Among 8 crystals that contain lanthanum, I searched for a density of states at the Fermi level of 0.34 states/eV per atom within 0.02 states/eV per atom, running PBE in SIESTA for one candidate at a time.

Candidates with their known mean atomic mass:

```
candidate           mean atomic mass (u)
LaNbSi2 (Pmn2_1)                      72
LiLa3In4 (I4mm)                      110
LaB6 (Pm-3m)                          29
La2AlRuO6 (P4/mmm)                    50
La3ScIn4 (I4mm)                      115
La2ZnNiSe6 (R-3)                      88
La2ScTiO6 (I4/m)                      47
La2ZnNiS6 (R-3)                       59
```

Previous results for crystals that contain lanthanum say that a higher mean atomic mass mostly means a higher density of states at the Fermi level, at least within this group. The search relies on that. First candidate: LaB6, with a density of states at the Fermi level of 0.14 states/eV per atom. That is below target. Next is La2AlRuO6, with a higher mean atomic mass of 50 u. Result: 0.34 states/eV per atom. This crystal meets the target within the tolerance. Total: two runs.